Using CP2K 2026.2 with PBE, a series of runs for TaC (rock salt) was made to locate the pressure that gives a lattice parameter a of 4.432 Å to within 0.003 Å. At 0, 5, 10 and 15 GPa, and at no other setting, runs could be performed.

Starting at 0 GPa, the calculation yields 4.455 Å. So far the result is too high, and pressure usually shortens the lattice parameters. The search therefore moves to 10 GPa, where the value is 4.413 Å.

Next, 5 GPa is chosen as the available setting nearest to 5.5 GPa, where a straight line through the last two results meets the target. It gives 4.433 Å. The search stops at 5 GPa, which gives 4.433 Å and so meets the target.